This brief seeks the pressure that brings the lattice parameter c of In5As2P3 (R3m) to 51.21 Å within 0.07 Å, using PBEsol in Quantum ESPRESSO. Runs can be performed only at 0, 1.5, 3 and 6 GPa.

The search starts at 0 GPa, which gives 51.61 Å. With the result too high and given that pressure usually shortens the lattice parameters, the search moves to 1.5 GPa: 51.22 Å. That is close enough to 51.21 Å, and the search finishes here.